At what share of As replaced by Sb does the density of AlInAsP (Pm) reach 4.243 g/cm³, within 0.010 g/cm³? This is determined by calculations with SevenNet-l3i5 in SevenNet 0.13.0. The available settings are limited to 0, 25, 50, 75 and 100 %, and no runs can be made at other values.

At 25 %, the first calculation yields 4.190 g/cm³.
As the value is below the target and one run cannot show the direction, the next run is at 50 %. The result is 4.241 g/cm³.
The result lies within the tolerance of the target value, so the search is complete after two runs.